### Picking a candidate from crystals of space group C2 by minimum direct gap

Among 8 crystals of space group C2, we want one whose minimum direct gap is 2.6 eV, within 0.1 eV. The minimum direct gap is calculated for each candidate in turn, with PBEsol in SIESTA. We did not relax the structures in this step. That had already been done with PBE.

We already have the mean atomic mass for all candidates, as shown in the table.

```
candidate   mean atomic mass (u)
Si3Ge3N8                    29.6
LaScSi2O7                   32.0
Mg2SiSnN4                   31.4
Mg2SiSnAs4                  61.9
LuScSi2O7                   35.3
CdSi2SnO7                   36.3
TaNbAg2O6                   58.6
Mg2SiSnP4                   39.9
```

Among crystals of space group C2, those with a higher mean atomic mass mostly have a smaller minimum direct gap, judging by earlier results. That shapes which candidate we try.

Starting with LuScSi2O7, we get a minimum direct gap of 4.7 eV. Above target, so on to TaNbAg2O6, where the mean atomic mass is higher (58.6 u). It gives 1.5 eV. Too low. Next is Mg2SiSnP4, whose mean atomic mass is lower at 39.9 u, and it gives 1.6 eV. Below target, so on to CdSi2SnO7, where the mean atomic mass is lower (36.3 u). It gives 2.6 eV. This is the crystal we were looking for, so the search stops after four runs.